Finding the strain along [1-100] under uniaxial stress that gives BN (P6_3/mmc) the mean nearest-neighbour distance we want

Our goal here is a mean nearest-neighbour distance of 1.4552 Å for BN (P6_3/mmc), within 0.0010 Å. We vary the strain along [1-100] under uniaxial stress and calculate each setting with rev-vdW-DF2 in Quantum ESPRESSO. We can only run calculations at -1.5, 0, +1.5 and +3 %, so those are the settings we have to work with.

The first run, at 0 %, gives 1.4501 Å.

Right now we are too low. Here the physics helps: stretching a crystal usually moves its atoms apart. That points us to +3 %, which gives 1.4590 Å.

A straight line through our last two results says about +1.7 %. We pick +1.5 %, the setting nearest to it, and get 1.4546 Å.

We now hit 1.4552 Å within the tolerance, which finishes the search after three runs.